Task: among 14 crystals of three elements, find one with a maximum zone-centre phonon frequency without LO shift of 235 cm⁻¹, within 20 cm⁻¹. Method: PET-MAD-S 1.6. Program: UPET. One candidate per run.

Known values of bulk modulus from earlier calculations are given in the table for each candidate.

```
candidate,structure,bulk modulus (GPa)
GaCuS2,P3m1,75.3
MgAl2As2,R-3m,65.9
Ga3As2N,P3m1,84.8
BaCa2Sb2,P-3m1,30.7
TlHgCl3,cubic perovskite,36.0
Y4N3F3,C2,102.6
Mo2SiP,P-6m2,197.2
Ti2NbN3,C2/m,259.3
Zn4SeO7,F-43m,136.4
Li4AgCl5,I4/mmm,37.5
Sn5PbC6,P3m1,120.4
GaPd2Sb,Pmn2_1,106.5
YGaN2,P-4m2,139.9
ZnSiN2,P3m1,184.6
```

Among crystals of three elements, a higher bulk modulus mostly goes with a higher maximum zone-centre phonon frequency without LO shift, according to earlier results. We use this to choose the next candidate.

Start with Li4AgCl5. The run gives 354 cm⁻¹. Too high. So the next candidate has a lower bulk modulus. This is BaCa2Sb2, at 30.7 GPa. Result: 185 cm⁻¹. The result is too low. Next is a crystal with a higher bulk modulus: TlHgCl3, with 36.0 GPa. It gives 244 cm⁻¹. This crystal meets the target. The search is complete.